Picking out one of the films that contain sodium with a given ionisation energy

Among 9 films that contain sodium, which one has an ionisation energy of 5.0 eV, within 0.2 eV? We calculate the ionisation energy one candidate at a time with r2SCAN in VASP 6.6.1.

To start with, this is the mean nearest-neighbour distance of each candidate from earlier calculations:

| candidate | crystal structure | film | mean nearest-neighbour distance (Å) |
|---|---|---|---|
| NaBiF6(001) | Fm-3m | 13.0 Å | 2.0338 |
| NaCNO(11-20) | R3m | 5.2 Å | 1.4726 |
| NaBF4(100) | Cmcm | 3.4 Å | 1.5453 |
| Na2Se(110) | antifluorite | 4.8 Å | 2.8345 |
| NaNO2(010) | Imm2 | 13.6 Å | 1.5399 |
| NaReO4(001) | I4_1/a | 11.5 Å | 1.8652 |
| Na4SeS(101) | P4/mmm | 15.3 Å | 2.8352 |
| Na4ZnCdS4(001) | I222 | 10.9 Å | 2.5558 |
| Na2AgCl3(001) | – | 8 Å, Na at the surface | 2.7172 |

We lean on earlier results for films that contain sodium here, which show that those with a larger mean nearest-neighbour distance mostly have a lower ionisation energy.

Beginning with Na2Se(110), we get an ionisation energy of 4.6 eV. Since that is too low, Na2AgCl3(001), with a smaller mean nearest-neighbour distance of 2.7172 Å, is next. Result: 5.1 eV. That settles it: this crystal is the one we were looking for.